We look for a crystal among 12 crystals that contain aluminium with a shear modulus of 35.4 GPa, to within 3.0 GPa. Each run covers one candidate, with MACE-MPA-0 in MACE. The formation energy of each candidate is known from earlier calculations:

| candidate | structure | formation energy (eV/atom) |
|---|---|---|
| AlGa2InSb4 | Cm | -0.1477 |
| YSc2AlN4 | P4/mmm | -1.5455 |
| Al8In2Sb4AsP5 | Cm | -0.3285 |
| Al2CoNi | P3m1 | -0.1406 |
| LaAl3Ag2 | P6/mmm | -0.3807 |
| Al2Mo | P6/mmm | -0.1373 |
| Al5Ga3C2O8 | P1 | -2.0394 |
| Al2Ru | antifluorite | -0.3455 |
| Al2In2SbP3 | Pm | -0.2605 |
| Al3Ni2Cu | P4mm | -0.4195 |
| AlGa2InBi3As | Cm | -0.0272 |
| La2ScAlO6 | P4/mmm | -3.4558 |

The choice is guided by earlier results for crystals that contain aluminium: there, a higher formation energy mostly means a lower shear modulus. The first calculation, for Al2In2SbP3, gives 27.8 GPa. Too low. We move to a lower formation energy and take Al3Ni2Cu (-0.4195 eV/atom), which gives 35.0 GPa. The target of 35.4 GPa is met, and the search ends with this crystal.